Calculations with HSE06@PBE in GPAW 26.7.0 were used to determine the biaxial strain in the (111) plane at which GaIn3P4 (P-43m) attains a minimum direct gap of 1.154 eV, within 0.030 eV. All calculations were performed on structures relaxed beforehand with PBE. Within this study, runs can be made at -2.4, -1.2, 0, +1.2 and +2.4 % and at no other setting.

At 0 %, the initial calculation yields 1.335 eV.

The value exceeds the target, and with a single run the direction is unknown. At -1.2 %, a second calculation gives 1.403 eV.

A straight line through the last two runs reaches the target at about +3.2 %. The nearest available setting, +2.4 %, gives 0.918 eV.

Linear estimation from the last two results places the target near +0.6 %, so we ran +1.2 %, which yields 1.137 eV.

The result agrees with the target of 1.154 eV within the tolerance, so the search stopped here.